This section searches 10 crystals that contain hydrogen for one with a density of 0.8 g/cm³. A deviation of 0.1 g/cm³ is allowed. Each candidate is calculated separately with LDA in the unnamed code.

Each candidate has a known mean atomic mass. These values are given below.

```
candidate           structure  mean atomic mass (u)
KHCO2                    Cmcm                    17
VH2                  fluorite                    18
CsH                 rock salt                    67
MgH2                   rutile                     9
Mg3Si4H2O12               P-1                    18
CsH                    I4/mmm                    67
Na3HSe                  Pm-3m                    30
H6C2SO                 P2_1/c                     8
BH3                    P2_1/c                     3
RbCaH3       cubic perovskite                    26
```

Earlier results for crystals that contain hydrogen show a trend. Those with a higher mean atomic mass mostly have a higher density. We use this to guide the choice. I started with RbCaH3. The calculation gives 2.5 g/cm³. Since the value is too high, the search moves to a lower mean atomic mass. The next candidate is BH3, with 3 u. It gives 0.8 g/cm³. This crystal meets the target. No further candidates need to be checked.